**Target volume per atom among crystals that contain oxygen**

Target: a volume per atom of 17.97 Å³, within 0.30 Å³, among 16 crystals that contain oxygen. Each candidate is calculated in turn with PBE in VASP 6.6.1.

The mean atomic mass of each candidate is already known:

```
candidate	structure	mean atomic mass (u)
HfPbO3	Imma	86.74
HfSiGe2O8	C2	39.99
LuCoNiO4	R3m	50.94
TaAlO4	I4_1/a	45.32
TaOsP2O8	I-4	46.76
ZrHfPb2O6	I4/m	78.01
TaFeO4	C2/m	50.13
GeSnO4	I4_1md	42.56
CoAgSO	R3m	53.72
WMoO6	Pmma	46.97
TaSn2SbO6	I4/m	63.61
LiMg6AlO8	P4/mmm	19.23
ZrHfTi2O8	I-4m2	41.12
HfPbSO2	P4/mmm	89.95
MgCd4O5	R-3m	55.39
Lu2SiGeO7	Pm	51.15
```

In crystals that contain oxygen, earlier results link a higher mean atomic mass mostly to a larger volume per atom. This trend guides which candidate comes next.

The first candidate is HfPbO3, with a volume per atom of 14.14 Å³.

This is too low, so a crystal with a higher mean atomic mass is next: HfPbSO2, at 89.95 u. It gives 17.67 Å³.

This is within tolerance of the target, 17.97 Å³, so this crystal is the one sought. The search took two runs.